The aim here is to find the thickness of a film with (11-20) faces that gives MgZnCd2S4 (P3m1) a band gap of 3.40 eV, within 0.03 eV. I ran the calculations with HSE06@PBE in GPAW. The structures used here had already been relaxed with PBEsol. The available settings are 4, 6, 8 and 10 Å. No runs are possible between or beyond these values.

At 8 Å, the first run gave 3.28 eV.
The value is too low, and one run alone does not show the direction. A second run at 6 Å gave 3.40 eV.
With 3.40 eV at 6 Å, the target of 3.40 eV is met. The search took two runs.